Longitudinal speed of sound among crystals that contain germanium

Out of 15 crystals that contain germanium, which one has a longitudinal speed of sound of 2.012 km/s (within 0.200 km/s)? To find out, we calculated the longitudinal speed of sound for the candidates one after the other, using SevenNet-0 in SevenNet 0.13.0. For each candidate, the volume per atom is known from previous calculations:

```
candidate     structure  volume per atom (Å³)
Ni8Si3Ge5            Pm                  13.1
Pd3IrSi3Ge           Pm                  15.2
Si2GeSnO8          C2/m                   9.5
GeSnO4             Cmmm                  11.1
HfSi3Ge2N8           C2                  11.2
NiPtSiGe             Pm                  14.5
ZrSi2GeN4O2          P1                  14.0
CdAg2GeSe2S2       Fmm2                  25.6
Ti2MoGe2         P4/mbm                  15.9
Pd4Si3Ge         P2_1/m                  15.3
SiGeSn2O8            P2                  10.4
Cs4TiGeCl12        R-3m                  33.1
YTaSiGeO8         I-4m2                  11.8
Si3Ge4Pb           Amm2                  24.6
MgZnGeSnO6           R3                  11.1
```

Among crystals that contain germanium, earlier results show that a lower longitudinal speed of sound is mostly found where the volume per atom is larger. This guided our choice.

First we calculated Ni8Si3Ge5: 5.032 km/s.

Since this is too high, the next candidate should have a larger volume per atom. We chose CdAg2GeSe2S2 (25.6 Å³) and got 3.447 km/s.

This is higher than we want, so we went to Cs4TiGeCl12, whose volume per atom of 33.1 Å³ is larger. We get 2.052 km/s.

That is close enough, so this is the one.